Which share of Nb replaced by W gives NbVC (P3m1) a lattice parameter a of 3.0250 Å, to within 0.0030 Å? Runs with TPSS in VASP settle the question. For this task, you pick your runs from 0, 33.3, 66.7 and 100 % and from nothing else.

At 100 %, the first calculation yields 2.9670 Å.

The first value is too low, and the setting behind it already lies at the edge of the range. The remaining candidates all lie on one side, and 33.3 % comes next. It yields 3.0056 Å.

Still short of the target, you push on to 0 %. The result is 3.0237 Å.

That meets the target within the tolerance. The search ends here, after three runs.